We now ask at which biaxial strain in the (001) plane the strain normal to the plane of Rb2S (antifluorite) reaches -0.569 %, to within 0.100 %, and we answer this with calculations using PBE+D3(BJ) in VASP. In answering this, we are restricted to the settings at which a run can be made, namely -1.6, -0.8, +0.8 and +1.6 %.

Starting at -0.8 %, we obtain 0.570 %. To correct a value that is too high, we use the fact that a crystal that is stretched in a plane usually gets thinner across it. It points to +1.6 % as the next setting, for which we find -1.091 %. If we draw a straight line through the last two results, it meets the target at roughly +0.85 %. We therefore run at +0.8 %, the closest setting available, and obtain -0.558 %. This meets the target of -0.569 % within the tolerance, which brings the search to an end.